At which pressure does the volume per atom of V (bcc) come to 12.614 Å³, within 0.030 Å³? This is answered by PBEsol calculations carried out in VASP. Calculations can be carried out only at 0, 3, 6 and 12 GPa.

The calculation at 3 GPa yields 12.774 Å³.
It is known that pressure lowers the volume per atom. With the current value too high, 6 GPa was therefore chosen next, and 12.595 Å³ was obtained.
With this, 12.614 Å³ is matched within the tolerance after two runs, and the search is closed.